We search 14 crystals of space group I-4m2 for a bulk modulus of 54.70 GPa within 5.00 GPa, computing one candidate at a time with MACE-MPA-0 in MACE 0.3.16.

For each candidate we already know the formation energy from previous calculations, as the table shows.

| candidate | formation energy (eV/atom) |
|---|---|
| MgZn4S5 | -0.932 |
| ErCoAuB2 | -0.271 |
| ZrSiO4 | -2.954 |
| AlGa2Sb3 | -0.165 |
| Ga2CuPS2 | -0.515 |
| AlGa2Bi3 | 0.028 |
| KFeNiAs2 | -0.348 |
| ZrGeO4 | -2.544 |
| Mg2Cu3O5 | -1.411 |
| Cd5TeSe2S2 | -0.598 |
| Ga2InSbAs2 | -0.232 |
| AlGa2As3 | -0.398 |
| TiMnN | -0.820 |
| SrNiWAs2 | -0.433 |

Earlier results for crystals of space group I-4m2 show that a higher formation energy mostly goes with a lower bulk modulus. We use this to choose the next candidate.

First you compute Ga2CuPS2 and get 72.07 GPa. The result lies above the target. You move to a higher formation energy and pick Ga2InSbAs2 (-0.232 eV/atom), which yields 51.21 GPa. That matches the target of 54.70 GPa, and the search ends after two runs.